Screening point defects in crystals that contain titanium by their gap between filled and empty levels

Here we search 10 point defects in crystals that contain titanium for one with a gap between filled and empty levels of 0.361 eV, accepting a deviation of 0.070 eV. The calculations, made one candidate at a time, use r2SCAN in VASP. Before we begin, it is helpful to see the change in volume per atom of each candidate. The values in the table come from earlier calculations.

| candidate | crystal structure | defect | change in volume (%) |
|---|---|---|---|
| ThTi2O6 | C2/c | 25% In | 3.6 |
| TiSi3O8 | P2/m | 6.25% N | 0.9 |
| TiSiO4 | F-43m | Ga-doped, cell of 24 atoms | 4.5 |
| Zr2HfTiO8 | C222 | 4.17% N | 0.5 |
| TiGeO4 | Cmmm | 6.25% N | 1.1 |
| Ba2HfTiO6 | Fm-3m | Bi-doped, cell of 40 atoms | 3.9 |
| TiO2 | Fd-3m | Ge-doped, cell of 24 atoms | −1.8 |
| ZrTiPb2O6 | Pmm2 | 16.7% F | 2.2 |
| Ti2GaCuO6 | R3 | Pd-doped, cell of 40 atoms | 1.3 |
| BaSrTi2O6 | Amm2 | 16.7% F | 2.1 |

To choose among the candidates, we can draw on earlier results for point defects in crystals that contain titanium. In these, crystals with a larger change in volume per atom mostly have a smaller gap between filled and empty levels. To begin with, we calculate Ga-doped TiSiO4 and find a gap between filled and empty levels of 0.000 eV. The result lies below the target. We therefore turn to Bi-doped Ba2HfTiO6, which has a smaller change in volume per atom of 3.9 %, and obtain 0.000 eV. This is too low, so we next choose a crystal with a smaller change in volume per atom: ThTi2O6 with 25% In, whose change in volume per atom is 3.6 %. It gives 0.550 eV. After three runs, the search can be brought to a close. The results so far, read together with the guiding rule, place the change in volume per atom of the wanted crystal between 3.6 % and 3.9 %. None of the candidates not yet tried lies in this interval. The nearest value obtained was that of ThTi2O6 with 25% In, at 0.550 eV.